Among 11 crystals of four elements, we seek a crystal whose refractive index equals 1.966 to within 0.050. Candidates are calculated one after the other with r2SCAN, using the unnamed plane-wave code. From earlier calculations, the minimum direct gap of the candidates is as follows.

```
candidate,minimum direct gap (eV)
CdSiAsP (I2_12_12_1),1.50
AlGaCu2S4 (I-42m),1.31
Rb2IBrO6 (R3m),3.81
YSc3GaN5 (R3m),1.61
ZrHfGe2O8 (Cm),4.74
Zn3Be2SeS4 (R3m),2.69
K2Li2GeSe4 (Fddd),1.92
Ag5PS4Cl2 (Amm2),2.12
Na3Y2ScO6 (C2/m),5.03
BaNa2SiSe4 (I-42m),2.67
Mg2GaAuS4 (I-42m),2.00
```

Among crystals of four elements, a larger minimum direct gap has mostly gone with a lower refractive index in earlier results, and the choice is made accordingly.

1. For CdSiAsP, the first candidate, the calculation gives 3.227.
2. Being above the target, the result points to a crystal with a larger minimum direct gap. For Na3Y2ScO6, with 5.03 eV, the calculation gives 1.849.
3. A straight line through the two latest results reaches the target at a minimum direct gap near 4.73 eV. With 4.74 eV, ZrHfGe2O8 is the nearest remaining candidate and gives 1.948.

Since this crystal matches the target of 1.966, the search concludes with it.